Runs with PBE in FLEUR determine at which strain along [0001] under uniaxial stress the Fermi velocity of FeCoNi (P3m1) comes to 2.394 ×10⁵ m/s, within 0.010 ×10⁵ m/s. The calculations use structures relaxed with PBEsol. Calculations are available only at -3, -1.5, 0, +1.5 and +3 %.

At +3 %, the first run yields 2.637 ×10⁵ m/s. With the value of the first run too high at the extreme setting, the search can proceed in one direction only. It continues with 0 %, giving 2.464 ×10⁵ m/s. A straight line through the two latest results meets the target near −1.2 %, so −1.5 % is run next. It gives 2.390 ×10⁵ m/s. This lies within the tolerance, and the search is complete.